For TiSnPb2O6 (P4/mmm), we need the pressure at which its density comes to 9.366 g/cm³ within 0.030 g/cm³. We find it with PET-MAD-S 1.6 runs in UPET. Any run has to use one of 0, 5, 10 and 15 GPa.

Starting at 0 GPa, the calculation yields 8.715 g/cm³. It is known that pressure raises the density. As the current value is too low, the search moves to 5 GPa and obtains 8.954 g/cm³. Drawing a straight line through the last two points puts the target near 13.6 GPa. We run the closest available setting, 15 GPa, and get 9.378 g/cm³. That is close enough to the target of 9.366 g/cm³, and the search stops here.